For ZrC (rock salt), the lattice parameter a should reach 4.56 Å, within 0.01 Å. The task is to find the pressure at which this happens. Each run is a PBEsol calculation in VASP 6.6.1. The calculations can only be done at 0, 5, 10, 15 and 20 GPa.

The first calculation is at 0 GPa. The result is 4.67 Å. So far the result is too high. Since pressure usually shortens the lattice parameters, the next setting should be 10 GPa. The run with 10 GPa gives 4.61 Å. I drew a straight line through the last two results. It meets the target at about 18.3 GPa. The nearest setting is 20 GPa, which gives 4.56 Å. This result is within the tolerance of the target. The search ends here.

Here are all the runs in the order they were carried out.

| pressure (GPa) | a (Å) |
|---|---|
| 0 | 4.67 |
| 10 | 4.61 |
| 20 | 4.56 |